The aim is to find the biaxial strain in the (0001) plane at which MgZn4O5 (R3m) has a mean nearest-neighbour distance of 1.9817 Å, to within 0.0010 Å. The runs use PBE in Quantum ESPRESSO 7.5. Calculations can be done at -2.25, -1.5, -0.75 and 0 % and at no other setting.

A first run at 0 % comes out at 1.9959 Å. The value so far is too high. Since stretching a crystal usually moves its atoms apart, the next setting to try is -1.5 %. It gives 1.9846 Å.

That step went the right way but not far enough, so the next run is further on, at -2.25 %. It gives 1.9785 Å. The search ends without a match. The target of 1.9817 Å falls between the results for -2.25 % and -1.5 %, two neighbouring settings, and neither result is close enough. -1.5 % comes nearest with 1.9846 Å. Interpolating linearly puts the target at about -1.86 %.